We want the biaxial strain in the (0001) plane at which SrMn2As2 (P-3m1) has a strain normal to the plane of 1.552 %, with a tolerance of 0.100 %. Each run is a PBEsol calculation in Quantum ESPRESSO. For this question, the set of allowed settings is fixed: -2, -1, +1 and +2 %.

Run 1 is at +2 % and gives −1.108 %. At this point the result is too low. It is known that a crystal that is stretched in a plane usually gets thinner across it. Applying this, the next setting is −1 %, and the run gives 0.672 %. The linear estimate from the last two runs is about −2.5 %. At −2 %, the nearest available setting, the result is 1.495 %. The target is reached at −2 %, where the result is 1.495 %. This required three runs.